Which of 9 crystals of space group Pm-3m that contain sulfur has a Young's modulus of 145.7 GPa, within 2.0 GPa? To answer this, I calculated the Young's modulus of one candidate after another with PET-OMAD-S in UPET.

Earlier calculations provide the mean nearest-neighbour distance for each candidate, as listed in the following table.

```
candidate  mean nearest-neighbour distance (Å)
Sr4Te3S                                   3.23
La4Se3S                                   2.99
La3PbS4                                   2.92
La4P3S                                    2.98
Sr4SeS3                                   3.02
Na8SeS3                                   2.84
Y4P3S                                     2.78
K8Se3S                                    3.23
Y3PbS4                                    2.79
```

In earlier results for crystals of space group Pm-3m that contain sulfur, the ones whose mean nearest-neighbour distance is larger mostly have a Young's modulus that is lower. This trend, which I apply only within crystals of space group Pm-3m that contain sulfur, guided the choice. For the first candidate, La4P3S, the calculation gives 66.5 GPa. The value is below the target. Moving to a smaller mean nearest-neighbour distance, I calculated Y4P3S, whose mean nearest-neighbour distance is 2.78 Å, and found 145.9 GPa. That is within the tolerance of the target, and I stopped the search at this crystal.